A crystal with an electron affinity of 5.915 eV within 0.060 eV is sought among 10 sheets that contain sulfur. The calculations, performed one candidate at a time, employ LDA in PySCF. The crystal structures were relaxed beforehand with PBE+D3(BJ). The band gap of each candidate, known from earlier calculations, is listed below.

| candidate | form | band gap (eV) |
|---|---|---|
| Cu2WSe2S2 | 2 layers | 1.38 |
| Mo2SeS3 | single layer | 1.73 |
| ZrS2 | parallel, S over S | 0.85 |
| WS2 | parallel, S over S | 1.68 |
| Bi4Te3S3 | single layer | 0.43 |
| TaReS4 | single layer | 1.29 |
| Sn2SeS3 | 3 layers | 1.03 |
| PtS2 | 5 layers | 0.21 |
| PdPtS4 | single layer | 1.14 |
| Pt3SnS8 | 2 layers | 0.85 |

Within sheets that contain sulfur, a larger band gap has mostly been found together with a smaller electron affinity in previous results, and this observation informs which candidate is examined next.

The first candidate is Sn2SeS3, with a calculated electron affinity of 5.540 eV. With the result too low, ZrS2 is selected for its smaller band gap (0.85 eV). Its calculated value is 5.879 eV. With this result, the desired crystal has been found after two runs in total.